### Finding the biaxial strain in the (001) plane that gives ZnSe (zinc blende) a chosen Poisson's ratio

Using PBEsol in Quantum ESPRESSO 7.5, we look for the biaxial strain in the (001) plane at which ZnSe (zinc blende) has a Poisson's ratio of 0.3014, give or take 0.0006. The available settings are 0, +0.75, +1.5 and +2.25 %. Calculations at any other setting cannot be requested.

A first run at 0 % yields 0.3097. The first run used the setting at one end of the available range, and its result was too high. That leaves only the settings on one side, so the workflow moves on to +1.5 %, which gives 0.3016. This meets the target within the tolerance, and the search is complete after two runs.